Suppose we want the mean nearest-neighbour distance of Si2Ge (I-4m2) to be 2.372 Å, give or take 0.001 Å. What biaxial strain in the (001) plane is needed? Calculations with PBEsol, using VASP, will tell us. You cannot pick any setting you like, though. A run can be carried out at -1, -0.5, 0, +0.5 and +1 % only.

At 0 %, the first run comes out at 2.377 Å.

At the moment the value is too high. It helps to recall that stretching a crystal usually moves its atoms apart. Following this, we choose -1 %, and the result is 2.367 Å.

Fitting a straight line to the last two runs puts the target at about -0.50 %. Running at the nearest available setting, -0.5 %, we obtain 2.372 Å.

This is within the tolerance, so the search ends here.